### Adjusting share of Te replaced by S to reach a set formation energy for Bi5SbTe9 (Cm)

This report covers a search for the share of Te replaced by S that gives Bi5SbTe9 (Cm) a formation energy of −0.44 eV/atom within 0.01 eV/atom, based on r2SCAN+D3(BJ) calculations in VASP. The search is confined to 0, 11.1, 55.6, 77.8 and 100 %, since runs are possible at these settings only.

Run 1 at 11.1 %: −0.25 eV/atom. Above target. A run at 55.6 % is added to determine the direction and returns −0.33 eV/atom. Not far enough yet. At 100 %, further along, the value is −0.44 eV/atom. 100 % gives −0.44 eV/atom, which is within tolerance. The search is complete after three runs.